Finding which of the 15 crystals of four elements has an effective electron mass of 0.52 mₑ, within 0.10 mₑ, meant calculating the candidates one after the other, which I did with PBEsol in ABINIT 10.8.3. The table below lists the band gap of each candidate, taken from earlier calculations.

```
candidate,structure,band gap (eV)
LuCuBrN,P3m1,1.59
Al2GaIn3N6,Cm,0.79
RbHf2InO6,P4/mmm,1.50
Ba2ZrTiO6,Amm2,2.68
NaMgBO3,C2/c,3.73
SiGeSn2O8,I-4,1.58
TaNbIn2O8,P2,3.38
Ba2SrP2O8,R-3m,5.48
MgGa4CdO8,F-43m,2.35
Rb2KVO8,I-42m,1.13
CsRbZrF6,P3m1,7.05
Ga2BAsP2,I-4m2,0.30
SrZrTeO2,P4/mmm,1.48
AlIn2AsP2,P3m1,0.63
LaAl2BiO6,R32,2.70
```

In earlier results for crystals of four elements, the ones with a larger band gap mostly have a larger effective electron mass too, so I picked candidates with that in mind.

The first candidate was MgGa4CdO8, with an effective electron mass of 0.24 mₑ. Being too low, the result pointed to a crystal with a larger band gap. That was LaAl2BiO6, at 2.70 eV, with a result of 0.32 mₑ. The value fell short, so I went on to NaMgBO3, whose band gap of 3.73 eV is larger. It came out at 0.46 mₑ. This is therefore the crystal the search was meant to find, reached after three runs.